## Selecting from crystals that contain arsenic by estimated Vickers hardness

The task is to find, among 9 crystals that contain arsenic, the one with an estimated Vickers hardness of 3.2 GPa within 0.1 GPa. Calculations with MACE-MPA-0+D3(BJ) in MACE 0.3.16 treat the candidates one by one. For each candidate, the mean nearest-neighbour distance is already known from earlier calculations:

| candidate | structure | mean nearest-neighbour distance (Å) |
|---|---|---|
| Al3In3Sb5As | Pmm2 | 2.66 |
| In4As2PN | I-4 | 2.35 |
| GaAlAs2 | Pmn2_1 | 2.45 |
| Al2Ga3InAs6 | C222 | 2.47 |
| In6SbAs5 | P3m1 | 2.66 |
| Ga2AsP | R3m | 2.38 |
| In6SbAs2P3 | Cm | 2.59 |
| Ga6SbAs2P3 | Cm | 2.40 |
| Ga6AsP5 | Cm | 2.36 |

Among crystals that contain arsenic, a larger mean nearest-neighbour distance mostly goes with a lower estimated Vickers hardness, according to earlier results. The search uses this to choose candidates.

The search starts with Ga6AsP5, whose estimated Vickers hardness comes out at 6.2 GPa. The result exceeds the target. The search moves to a larger mean nearest-neighbour distance and takes Al3In3Sb5As (2.66 Å), which gives 3.2 GPa. This crystal is the one the search looks for, so the search stops here.